**Tuning the in-plane stress of Si2SnO6 (C222) through the biaxial strain in the (001) plane**

To find the biaxial strain in the (001) plane at which Si2SnO6 (C222) attains an in-plane stress of 0.879 GPa, within 0.200 GPa, we performed a series of CHGNet 0.3.0 calculations with the chgnet package. Since runs are possible only at -2.4, -1.2, +1.2 and +2.4 %, the answer is restricted to these values.

An initial calculation at -2.4 % yields -1.643 GPa. It is known that more stretching needs more tensile stress. As the current result was too low, this pointed to -1.2 % as the next setting, and the run there gave -0.746 GPa. A straight line through the last two results reaches the target at about +1.0 %. The nearest available setting is +1.2 %, which gives 0.801 GPa. The result is thus within the tolerance, and the search concluded after three runs in total.